Target: a volume per atom of 23.95 Å³ ± 0.30 Å³, among 11 crystals of space group Im-3m that contain selenium. Each volume per atom is calculated individually with PBE in VASP. The mean atomic mass of each candidate is already known:

```
candidate  mean atomic mass (u)
Se                         79.0
ZnSe4                      76.3
Zn3Se                      68.8
ZnSe3                      75.6
Mg7Se                      31.1
Be4TeSe3                   50.1
SnSe4                      86.9
BiSe4                     105.0
MgCd3Se4                   84.7
ZrSe3                      82.0
GaSe4                      77.1
```

In earlier results for crystals of space group Im-3m that contain selenium, the volume per atom is mostly larger where the mean atomic mass is higher. The search relies on this within these crystals. For Zn3Se, the first candidate, the calculated volume per atom is 20.01 Å³. The result is below the target. We move to a higher mean atomic mass and try SnSe4 (86.9 u), which gives 27.49 Å³. A straight line through the two latest results suggests a mean atomic mass of about 78.3 u. The next run is for Se, at 79.0 u, and gives 25.12 Å³. Joining the last two results by a straight line gives a mean atomic mass of about 75.1 u. ZnSe3, with 75.6 u, is nearest among those left and yields 21.01 Å³. Below the target, so the search turns to a higher mean atomic mass. GaSe4, at 77.1 u, yields 24.03 Å³. This crystal meets the target of 23.95 Å³ within tolerance, so the search stops.